## Tuning the mean nearest-neighbour distance of MnHgS2 (Cm) by biaxial strain in the (001) plane

Exercise: at which biaxial strain in the (001) plane does the mean nearest-neighbour distance of MnHgS2 (Cm) reach 2.4460 Å, within 0.0010 Å? Calculations with MACE-MPA-0 in MACE answer this. Runs are possible only at -2.4, -1.6, -0.8 and 0 %.

At -1.6 %, the first run gives 2.4500 Å. With the value too high and given that stretching a crystal usually moves its atoms apart, the search moves to -2.4 %. Result: 2.4426 Å. No setting meets the tolerance. The target 2.4460 Å lies between the results for the neighbours -2.4 % and -1.6 %, but neither is close enough. The nearer is -2.4 %, with 2.4426 Å, and a straight line between the two reaches 2.4460 Å at about -2.03 %.